**Finding the strain along [0001] under uniaxial stress that gives ZnS (P6_3mc) its desired band gap**

At which strain along [0001] under uniaxial stress does the band gap of ZnS (P6_3mc) reach 1.769 eV, within 0.010 eV? Calculations with PBE+D3(BJ) in VASP are used to answer this question. The crystal structures used here had previously been relaxed with PBE. Within this study, a crystal can be computed at 0, +1.5, +3 and +4.5 % only.

The first run, at +3 %, gives 1.869 eV. The value exceeds the target. Since one point alone gives no direction, a further run follows at +1.5 %, yielding 1.957 eV. On a linear estimate from the last two runs, the target lies near +4.7 %. The nearest setting on offer is +4.5 %, with a result of 1.771 eV. With this result inside the tolerance, the search is complete after three runs.

The table below lists every run described above, in the order in which the runs were carried out.

```
strain (%)  band gap (eV)
3                   1.869
1.5                 1.957
4.5                 1.771
```